We look among 14 crystals that contain indium for a band gap of 2.822 eV within 0.100 eV, calculating one candidate after another with PBEsol0 in PySCF. All structures had been relaxed with PBEsol first. Already available for all candidates is the mean atomic mass:

| candidate | mean atomic mass (u) |
|---|---|
| Ga3InAsP3 (P3m1) | 61 |
| InAlN2 (P3m1) | 42 |
| In3As2P (I-4m2) | 88 |
| InP (zinc blende) | 73 |
| GaIn3Sb2As2 (P3m1) | 101 |
| InAlSb2 (P-4m2) | 96 |
| In2SbAs (P3m1) | 107 |
| ScGaIn2N4 (P3m1) | 50 |
| K2AlInTe4 (I-42m) | 91 |
| GaInAsP (Pmn2_1) | 73 |
| AlInP2 (P-4m2) | 51 |
| Ga2In2SbAs2P (Pm) | 84 |
| KInTe2 (I4/mcm) | 102 |
| ScAlIn2N4 (P3m1) | 45 |

Guide: for crystals that contain indium, earlier results show a smaller band gap mostly where the mean atomic mass is higher.

1. The first run, for GaIn3Sb2As2, gives 0.000 eV.
2. The result is too low. InAlN2, with the lower mean atomic mass of 42 u, follows and gives 2.724 eV.

This crystal is therefore the answer, found after two runs.